The aim was to find the strain along [100] under uniaxial stress at which the band gap of TiWO5 (Pmc2_1) reached 0.682 eV within 0.010 eV. This was determined from PBEsol calculations in VASP. The grid of settings comprised -0.75, 0, +0.75 and +1.5 % only.

At 0 %, the initial calculation yielded 0.825 eV. Since the value was above the target and one run gave no indication of direction, a second calculation was performed at +0.75 %, yielding 0.752 eV.

According to a linear estimate based on the last two runs, the target lay at about +1.47 %. The next run was therefore made at +1.5 %, giving 0.681 eV. The result met the target of 0.682 eV within the tolerance, so no further runs were made.